# ScInO3 (R3c): finding the biaxial strain in the (10-10) plane for a given volume per atom

The task is to find the biaxial strain in the (10-10) plane at which ScInO3 (R3c) has a volume per atom of 12.04 Å³, within 0.02 Å³. The runs use PET-OMAD-S+D3(BJ) in UPET. The set of possible settings is fixed. It consists of -1.5, -0.75, 0, +0.75 and +1.5 %.

At 0 %, the first run gives 11.96 Å³. Because stretching a crystal usually gives it more volume and the current value is too low, the next setting to try is +0.75 %. This yields 12.05 Å³. The target was 12.04 Å³. This result is within the tolerance, so the search ends. Exactly 12.04 Å³ lies at roughly +0.667 %, by interpolation between the runs.